Among 11 crystals of space group R3m that contain sulfur, we look for a minimum direct gap of 2.067 eV, within 0.050 eV. Calculations with LDA in CP2K 2026.2 test the candidates one after another.

Each candidate has a known volume per atom. These values come from earlier calculations and are listed below.

```
candidate,volume per atom (Å³)
MgHgS2,23.568
Zn5Se4S,21.178
In2SeS,26.625
Zn2TeS,22.895
MgZnCd2S4,22.406
GeSnSeS,22.335
ZnS,18.708
Zn3CdSe3S,22.345
NaGaSeS,19.526
In4TeSeS2,27.909
Zn2Cd5S7,22.689
```

The choice is guided by earlier results. In crystals of space group R3m that contain sulfur, a larger volume per atom mostly comes with a smaller minimum direct gap.

For MgZnCd2S4, the first candidate, the calculation gives 1.374 eV. That is too low. So a crystal with a smaller volume per atom comes next: ZnS, whose volume per atom is 18.708 Å³. It gives 2.087 eV. Close enough. This is the crystal with a result near 2.067 eV, and no more candidates are needed.